### Setting the uniaxial stress of Cs4LiV2AgO8 (Cm) by strain along [100] under uniaxial stress

Target: a uniaxial stress of -0.4 GPa, within 0.1 GPa, for Cs4LiV2AgO8 (Cm). Setting varied: strain along [100] under uniaxial stress. Method: PBEsol in VASP 6.6.1. Calculations are available only at -3, -1.5, +1.5 and +3 %.

A first calculation at +3 % returns 0.7 GPa. So far the result is too high. Because more stretching needs more tensile stress, the search moves to -1.5 %. The result there is -0.4 GPa. The result lies close enough to -0.4 GPa, within the tolerance, and the search is complete.